This search determines the biaxial strain in the (0001) plane that brings the volume per atom of Si2Ge2C (R3m) to 16.354 Å³, within 0.040 Å³. Calculations use PBEsol and are performed in VASP 6.6.1. Runs are available only at the following settings: -3, -2, -1 and 0 %.

Starting at 0 %, the result is 16.935 Å³. As stretching a crystal usually gives it more volume, a value that is too high indicates on which side to continue. The next run uses −1 % and yields 16.674 Å³.

The last two results, joined by a straight line, put the target near −2.2 %. The run is made at −2 %, the closest available setting, and gives 16.445 Å³. The target has not yet been reached in the direction of the last step, so the setting is moved further, to −3 %. Result: 16.236 Å³. Between −3 % and −2 %, two neighbouring settings, the computed value passes through the target of 16.354 Å³. Neither run lies within the tolerance, however. The nearest value, 16.445 Å³, belongs to −2 %. A linear fit through both results reaches the target at about −2.4 %.